## Setting strain along [0001] under uniaxial stress so that CrSi2 (P6_422) has the wanted minimum direct gap

This search concerns CrSi2 (P6_422): which strain along [0001] under uniaxial stress gives a minimum direct gap of 0.555 eV, within 0.004 eV? Each run is a PBEsol calculation in VASP. We can only run the calculations at -1.2, 0, +1.2 and +2.4 %.

The first run, at 0 %, gives 0.527 eV.

That is too low. One run does not show which way to go, so a second run follows at +1.2 %. It gives 0.557 eV. That is within the tolerance, and the search ends after two runs.